# Crystals of space group Pmm2: looking for a chosen band gap

This search covers 8 crystals of space group Pmm2. The goal is a band gap of 2.5 eV within 0.1 eV, and we calculate candidates one at a time using PBE0 in VASP 6.6.1. All calculations start from structures relaxed with LDA.

We already have the mean atomic mass for all candidates, as listed below.

| candidate | mean atomic mass (u) |
|---|---|
| Si2GeSn | 61.88 |
| Cd4Se3S | 89.83 |
| Cd4Te2SeS | 101.98 |
| BaSrTiSnO6 | 48.75 |
| Ba2HfTiO6 | 59.70 |
| BaSrHfTiO6 | 54.73 |
| Cd4Te3S | 108.06 |
| BaSrZrTiO6 | 46.00 |

Among crystals of space group Pmm2, a higher mean atomic mass has mostly gone with a smaller band gap in earlier results. We use that to guide the choice. The first candidate is BaSrZrTiO6, and its band gap comes out as 4.8 eV. The result is too high, so the next mean atomic mass should be higher. Cd4Se3S has 89.83 u. It gives 2.4 eV. This is the crystal we were looking for, so the search stops here.